Among 13 crystals of space group P3m1, I searched for one whose density equals 3.1 g/cm³ to within 0.2 g/cm³, using PBE calculations in VASP, one candidate at a time. The table below gives the known mean atomic mass for every candidate.

| candidate | mean atomic mass (u) |
|---|---|
| Mn5PbTe5Se | 100 |
| Si8Ge3Sn | 47 |
| Al6Sb2P3N | 43 |
| SrGaSiH | 47 |
| B2PN | 17 |
| MnCdS2 | 58 |
| YScBi2O6 | 65 |
| LaLu2TiO6 | 63 |
| InBN2 | 38 |
| GaBAs2 | 58 |
| MgZn5TeS5 | 53 |
| CaAlCdSi2 | 47 |
| ZrWC | 96 |

I picked the next candidate using a trend seen in earlier results for crystals of space group P3m1, where those with a higher mean atomic mass mostly also have a higher density. Starting with YScBi2O6, I obtain 7.6 g/cm³. The value is above the target. Moving to a lower mean atomic mass, I calculated InBN2, whose mean atomic mass is 38 u, and found 5.9 g/cm³. Because this is too high, I picked B2PN next, with a lower mean atomic mass (17 u). The calculation yields 3.1 g/cm³. That is within the tolerance of the target, and I stopped the search at this crystal.